I looked for the thickness of a film with (11-20) faces that brings the electron affinity of BaCaF4 (R-3m) to 1.06 eV, within 0.01 eV, using PW91 in GPAW and trying one setting after another. The crystal structures themselves had been relaxed beforehand with PBEsol. The settings open to us are 4.1, 6.2, 8.3 and 10.3 Å, and no other values can be run.

At 10.3 Å, the first calculation came out at 1.00 eV.

With the first run at the very end of the range and its value too low, there was just one direction left to go. 6.2 Å came next and gave 1.06 eV. Since this lies within the tolerance, the search was complete after two runs.